## Screening crystals that contain fluorine for a given band gap

The question here is which of 12 crystals that contain fluorine has a band gap of 6.51 eV, within 0.20 eV. The band gap was calculated with r2SCAN in the unnamed plane-wave code, for one candidate at a time.

From earlier calculations, the formation energy of each candidate is known. We list these values here.

```json
[
  {"candidate": "ScZn2Te3F", "structure": "P-6m2", "formation energy (eV/atom)": -1.15},
  {"candidate": "Sr2Li2SeSF2", "structure": "P4mm", "formation energy (eV/atom)": -2.76},
  {"candidate": "SiF3", "structure": "Fm-3m", "formation energy (eV/atom)": -2.71},
  {"candidate": "Na4AlGaNi2F14", "structure": "C2/m", "formation energy (eV/atom)": -2.97},
  {"candidate": "Ca4ClF7", "structure": "Pm", "formation energy (eV/atom)": -3.95},
  {"candidate": "La2HS2F", "structure": "P-6m2", "formation energy (eV/atom)": -2.65},
  {"candidate": "CsRb3F4", "structure": "Pm-3m", "formation energy (eV/atom)": -2.86},
  {"candidate": "LaY2H6F3", "structure": "R-3m", "formation energy (eV/atom)": -1.83},
  {"candidate": "SnF3", "structure": "Fm-3m", "formation energy (eV/atom)": -2.57},
  {"candidate": "RbF", "structure": "rock salt", "formation energy (eV/atom)": -2.88},
  {"candidate": "TiTl2F6", "structure": "P-3m1", "formation energy (eV/atom)": -3.00},
  {"candidate": "Li2ClF", "structure": "P3m1", "formation energy (eV/atom)": -2.50}
]
```

Among crystals that contain fluorine, a higher formation energy mostly goes with a smaller band gap, according to earlier results. This guides which candidate to try next.

1. The search begins with SiF3. Its band gap is 4.64 eV.
2. This is below the target, so we turned to TiTl2F6, whose formation energy of -3.00 eV/atom is lower. Its result is 4.12 eV.
3. With TiTl2F6, the result went the wrong way, which means the formation energy is not all that counts. We nevertheless continue the search. Since the result is too low, we moved to a lower formation energy and calculated Ca4ClF7 (-3.95 eV/atom), obtaining 6.63 eV.

That matches the target of 6.51 eV, so this is the crystal sought, found after three runs.